Question: for which biaxial strain in the (110) plane is the mean nearest-neighbour distance of CoRuSiGe (P4mm) equal to 2.36 Å, within 0.01 Å? I settle it with calculations at the PBEsol level in Quantum ESPRESSO. I can only carry out calculations at -3, -2, -1 and 0 % and at no other setting.

At -1 % I obtain 2.34 Å.

So far the value is too low. From physics, stretching a crystal usually moves its atoms apart. I therefore continue with 0 %, and the result is 2.36 Å.

This is within the tolerance, so the search ends here after two runs.